We want to find the share of Ga replaced by Al at which the band gap of Ga2In3P5 (I-4m2) comes to 1.656 eV, to within 0.001 eV, using r2SCAN calculations in VASP. The available settings are 0, 25, 50, 75 and 100 %, and any answer must come from this list.

At 25 %, the starting point, the result is 1.425 eV. The value is below the target. With only one point we cannot yet see the direction, so the next run was at 0 %, giving 1.329 eV. From a linear estimate through the last two points, the target lies near 85 %. We ran the closest available setting, 75 %, and obtained 1.656 eV. That meets the target of 1.656 eV within the tolerance, which ends the search after three runs.